Screening crystals of space group P3m1 for a specified maximum zone-centre phonon frequency without LO shift

The task is to find, among 12 crystals of space group P3m1, a crystal with a maximum zone-centre phonon frequency without LO shift of 384 cm⁻¹ within 20 cm⁻¹. We use LDA in SIESTA and treat the candidates one by one.

The table below gives the known mean atomic mass of each candidate.

<table>
<tr><th>candidate</th><th>mean atomic mass (u)</th></tr>
<tr><td>Al2PN</td><td>25</td></tr>
<tr><td>B2PN</td><td>17</td></tr>
<tr><td>Ga2PN</td><td>46</td></tr>
<tr><td>In2PN</td><td>69</td></tr>
<tr><td>Cd2SeS</td><td>84</td></tr>
<tr><td>AlGa3SbP3</td><td>56</td></tr>
<tr><td>LiInTe2</td><td>94</td></tr>
<tr><td>Cd4TeSe2S</td><td>96</td></tr>
<tr><td>AlGaSbP</td><td>62</td></tr>
<tr><td>GaAlN2</td><td>31</td></tr>
<tr><td>Ca2BiI</td><td>104</td></tr>
<tr><td>NaLi5As2</td><td>26</td></tr>
</table>

The choice of the next candidate follows a trend seen in earlier results for crystals of space group P3m1: a higher mean atomic mass mostly comes with a lower maximum zone-centre phonon frequency without LO shift. We begin with Cd2SeS, which gives 280 cm⁻¹. The value lies below the target. We therefore choose AlGaSbP, with a lower mean atomic mass of 62 u, and obtain 389 cm⁻¹. The crystal therefore satisfies the condition, and the search stops here.